**Selecting one of the crystals that contain aluminium by its elastic constant C13**

Which of 12 crystals that contain aluminium has an elastic constant C13 of 171 GPa, within 4 GPa? The elastic constant C13 is calculated for one candidate at a time, with PET-OMAD-S in UPET 0.3.1. Earlier calculations provide the formation energy of all candidates. They are collected in the table below.

| candidate | structure | formation energy (eV/atom) |
|---|---|---|
| Al2CuAg | P-3m1 | 0.014 |
| Al2Ga2Sb3P | P3m1 | -0.167 |
| Al5GaN6 | P4/mmm | -1.182 |
| Al2PCl | R-3m | -0.347 |
| AlBP2 | R3m | -0.219 |
| Al2GaInBAs5 | R3m | -0.118 |
| NbAlWC | P6_3mc | -0.319 |
| Sr2AlCdHg4 | R-3m | -0.379 |
| Al3AsP2 | P-3m1 | -0.326 |
| NbAl5 | P6_322 | -0.234 |
| YScAl2N4 | R-3m | -1.513 |
| YAl2GaN4 | I4/mmm | -0.940 |

In crystals that contain aluminium, the formation energy and the elastic constant C13 mostly move in opposite directions, as earlier results show. Those with a higher formation energy thus tend to have a lower elastic constant C13. This guided the search.

1. Al2CuAg is calculated first. Its elastic constant C13 comes out as 61 GPa.
2. The value is too low. The search moves to a lower formation energy. Al5GaN6, with -1.182 eV/atom, gives 169 GPa.

This is the crystal that was looked for. No further crystals were checked.